# Which strain along [001] under uniaxial stress brings NaLiMn2O4 (Pmm2) to the wanted mean nearest-neighbour distance

I searched for the strain along [001] under uniaxial stress at which the mean nearest-neighbour distance of NaLiMn2O4 (Pmm2) is 1.975 Å, give or take 0.001 Å, using PBEsol in Quantum ESPRESSO 7.5. Keep in mind that the calculations can only be done at -3, -2, -1 and 0 %.

Starting at -2 %, the calculation gave 1.970 Å.
With the current value too low, and given that stretching a crystal usually moves its atoms apart, the sensible next step was -1 %. It produced 1.975 Å.
With that, the target of 1.975 Å is met within the tolerance, and the search is done.